Share of Si replaced by Ga and the lattice parameter a of HfTiSi4 (Amm2)

This search looked for the share of Si replaced by Ga that brought the lattice parameter a of HfTiSi4 (Amm2) to 3.6506 Å, within 0.0020 Å, using optB88-vdW calculations in CP2K. No runs were possible at settings other than 0, 5, 12.5 and 25 %.

The search began at 0 %, which gave 3.6139 Å. The value from the first run, made at the edge of the available settings, was too low. This left settings on one side only. 12.5 % came next and gave 3.6325 Å. A linear estimate from the last two runs put the target at about 24.7 %, so the next run was at 25 %, the closest setting available. It gave 3.6500 Å. The result matched the target of 3.6506 Å within the tolerance, and no further runs were made.